At which biaxial strain in the (100) plane does the band gap of WMo3Se3S5 (Cm) reach 0.72 eV, within 0.01 eV? We answer this with PBE+D3(BJ) calculations in VASP 6.6.1. You can only run the calculation at the following settings: 0, +0.8, +1.6 and +2.4 %.

Our first run is at +0.8 %. The result is 0.74 eV.

This value is above the target. With only one point, the direction is not yet clear, so we try +1.6 % next and get 0.72 eV.

This is within the tolerance, so the search ends here.